Crystals that contain iron screened for a target density

We search 13 crystals that contain iron for one whose density equals 8.2 g/cm³ within 0.3 g/cm³. Each candidate requires a calculation with SevenNet-l3i5, carried out in SevenNet.

The candidates and their known mean atomic mass are as follows.

```
candidate      structure  mean atomic mass (u)
Ti3Fe5             Im-3m                 52.85
VFeCoGe            F-43m                 59.59
AlFe3              Fm-3m                 48.63
Fe2TeS3               Pm                 55.91
TaFePb2O6          Fm-3m                 74.72
HfFe2        cubic Laves                 96.73
MnFe2Ni5Pt4         Pmmm                103.37
Fe8Co7Pt          P4/mmm                 65.90
CdFePtPb            P4mm                142.63
FeCo3Pt3Mo          Pmm2                114.23
Fe3Se2S            P-6m2                 59.59
MnFe2Co5Pt4         Pmmm                103.47
LaFeSO2           P4/mmm                 51.76
```

For crystals that contain iron, earlier results indicate that a higher mean atomic mass mostly goes with a higher density, and the choice of candidates is guided by this. For TaFePb2O6, taken first, the result is 9.4 g/cm³. The value is above the target, which points to a lower mean atomic mass. Accordingly, Fe8Co7Pt (mean atomic mass 65.90 u) is calculated and gives 9.8 g/cm³. This departs from the rule of thumb: Fe8Co7Pt lies further from the target. The mean atomic mass is thus not the only factor, and the search proceeds. Since the value lies above the target, LaFeSO2 follows, with its lower mean atomic mass of 51.76 u. It yields 5.8 g/cm³. The result falls short of the target. The next candidate therefore has a higher mean atomic mass: VFeCoGe (59.59 u), which gives 8.3 g/cm³. With this value the target of 8.2 g/cm³ is met within the tolerance, and this crystal is taken as the one sought.